Among 11 crystals that contain lutetium, which one reaches a Young's modulus of 131.6 GPa, within 9.0 GPa? Candidates are calculated one by one with PET-OMAD-S in UPET 0.3.1. Earlier calculations give the volume per atom of every candidate, listed below.

| candidate | structure | volume per atom (Å³) |
|---|---|---|
| LuZrRu2 | Heusler | 17.2 |
| LuMgAgB6 | Amm2 | 10.1 |
| LuYCo6B4 | P6/mmm | 10.4 |
| LuZr2B6 | R-3m | 10.2 |
| LuGaSn | Imma | 22.1 |
| LuPt3 | Cu3Au type | 16.4 |
| LuIn3 | Cu3Au type | 23.2 |
| LuInN2 | P4/mmm | 12.7 |
| Lu3ZrP4 | Pm-3m | 19.4 |
| CsLuScAsC | P4mm | 29.9 |
| LuCu2Si2 | I4/mmm | 14.8 |

The choice is guided by a trend seen in earlier results for crystals that contain lutetium: a larger volume per atom mostly goes with a lower Young's modulus.

I began with LuPt3 and got a Young's modulus of 221.0 GPa.

Too high. Moving to a larger volume per atom, the next candidate is LuGaSn at 22.1 Å³, giving 57.1 GPa.

Based on a straight line through the previous two results, a volume per atom of about 19.5 Å³ should do it. That makes Lu3ZrP4 (19.4 Å³) the best choice left, and it gives 118.6 GPa.

The last two results, joined by a straight line, reach the target at a volume per atom of about 18.8 Å³. So next is LuZrRu2, with 17.2 Å³, giving 177.9 GPa.

So the search ends without a match. Going by the results so far and the rule that guided the search, the crystal we want should have a volume per atom between 17.2 Å³ and 19.4 Å³, but none of the untried candidates lies in that window. The closest I got was Lu3ZrP4, at 118.6 GPa.